## Selection of a crystal with a given bulk modulus from crystals of space group P-6

It is to be determined which of 9 crystals of space group P-6 reaches a bulk modulus of 152 GPa, with a tolerance of 5 GPa. The calculations are run one candidate at a time in UPET 0.3.1, with PET-OMat-S. From earlier calculations, the following values of mean nearest-neighbour distance are available for the candidates:

```
candidate    mean nearest-neighbour distance (Å)
Hf3Co3SiGe2                               2.5174
Zr3Co3SiGe2                               2.5430
CaMgGeSe3                                 2.7167
Ti3Co3SiGe2                               2.4232
Pd3Pt3Si2Ge                               2.4872
TiTa2N3                                   2.0779
TaNbCN                                    2.1130
Zr5HfO6                                   2.1946
Fe6SiGeSn                                 2.4065
```

Among crystals of space group P-6, a larger mean nearest-neighbour distance has mostly been found together with a lower bulk modulus in earlier results. The choice of the next candidate was guided by this.

A first calculation for TiTa2N3 yields 261 GPa.

Too high a value is found, so the search moves to a larger mean nearest-neighbour distance. For Ti3Co3SiGe2, with 2.4232 Å, 168 GPa is obtained.

Following a straight line through the last two results, a mean nearest-neighbour distance of about 2.4826 Å should fit. Pd3Pt3Si2Ge, with 2.4872 Å, is the nearest remaining and gives 182 GPa.

The result for Pd3Pt3Si2Ge moved away from the target, against the rule of thumb, so the mean nearest-neighbour distance is not all that counts. The search is continued. Since the value is too high, a larger mean nearest-neighbour distance is looked for. Zr3Co3SiGe2 (2.5430 Å) is chosen and gives 156 GPa.

This crystal is therefore the one that was sought, and the search ends after four runs.